Here we search for the biaxial strain in the (001) plane that gives La3BePS4 (P-43m) a volume per atom of 24.473 Å³, with a tolerance of 0.040 Å³, by running PBEsol calculations in VASP 6.6.1. Runs are available at -2, -1, 0, +1 and +2 % and at no other settings.

Starting at 0 %, the calculation returns 24.898 Å³. It helps to recall that stretching a crystal usually gives it more volume. With the value too high, this points us toward -2 %, which gives 24.471 Å³. This is within the tolerance of the target, so the search ends here after two runs. For the exact value of 24.473 Å³, interpolation between the runs suggests about -1.99 %.